### Finding the pressure that gives ZnGa2SiO6 (P-6m2) the lattice parameter a I want

Which pressure brings the lattice parameter a of ZnGa2SiO6 (P-6m2) to 3.1046 Å, within 0.0010 Å, can be answered with r2SCAN+D3(BJ) calculations in VASP 6.6.1, and that is what was done here. We can run the calculation at 0, 2, 4 and 8 GPa and at no other setting.

The search begins at 0 GPa, which gives 3.1258 Å. The value so far is too high, and since pressure usually shortens the lattice parameters, the next setting to try is 2 GPa, which gives 3.1208 Å. Following a linear estimate based on the last two runs, the target lies near 8.5 GPa. The nearest available choice, 8 GPa, gives 3.1041 Å. That falls within the tolerance, so no further runs are needed.